Finding the uniaxial strain along x at which Au (fcc) reaches a target volume per atom

For Au (fcc), we look for the uniaxial strain along x that brings the volume per atom to 17.88 Å³, within 0.03 Å³. The runs are done with PBE in the unnamed plane-wave code. Runs can only be done at -2.17, -0.57, 0 and +1.25 %. Nothing in between is available.

Starting at +1.25 %, the calculation returns 18.20 Å³.

We know that stretching a crystal usually gives it more volume. With the value so far too high, the next setting to try is -0.57 %. It gives 17.87 Å³.

The target of 17.88 Å³ is met within the tolerance, and the search finishes after two runs.